**A formation energy to order: picking from crystals of space group Pmmn**

One by one, 12 crystals of space group Pmmn can be calculated with PBE+U in VASP 6.6.1. The question is which of them has a formation energy of −1.444 eV/atom, within 0.070 eV/atom. For each candidate, the table below gives its mean atomic mass, which is known beforehand.

```
candidate     mean atomic mass (u)
NaCrCoO4                     28.27
BaCrNiO4                     44.57
BaCr3O7                      36.85
ZnFe2O3                      37.51
SmEuPt2Ge2                  139.62
EuIn3Pd3                    116.53
CsRbCr2F8                    39.53
GdNi3Sn6                    104.56
Gd3Au6Si2Sn3                147.56
LiCrPd2O4                    41.97
Na5FeO4                      23.48
BaMn4O9                      35.79
```

A pattern from earlier results for crystals of space group Pmmn helps here: those whose mean atomic mass is higher mostly have a formation energy that is higher.

For BaCr3O7, the first candidate, the result is −2.158 eV/atom.

The value falls short, which calls for a higher mean atomic mass. Next comes GdNi3Sn6, with 104.56 u, and it yields −0.237 eV/atom.

That is too high, so the next candidate should have a lower mean atomic mass: ZnFe2O3, at 37.51 u. It gives −1.521 eV/atom.

The last two results, taken along a straight line, suggest a mean atomic mass of about 41.53 u. Among the remaining candidates, LiCrPd2O4 with 41.97 u lies closest. Its result is −1.404 eV/atom.

That matches the target of −1.444 eV/atom within the tolerance, so the search ends with this crystal.